The task is to find the biaxial strain in the (10-10) plane that brings the volume per atom of AlInO3 (R3c) to 10.584 Å³, within 0.010 Å³. Calculations with PBE in VASP answer it. At present the workflow accepts just the settings -0.5, 0, +0.5 and +1 %.

At +1 %, the first calculation yields 10.689 Å³. The last run leaves the value too high. It is known that stretching a crystal usually gives it more volume. Accordingly, the next run takes +0.5 %, giving 10.617 Å³. The last step goes the right way but not far enough, so we continue to 0 %. It gives 10.546 Å³. The results for the neighbouring settings 0 % and +0.5 % straddle 10.584 Å³, and neither is close enough. The search settles on +0.5 %, the closer of the two, with 10.617 Å³. A linear fit between them reaches the target at about +0.27 %.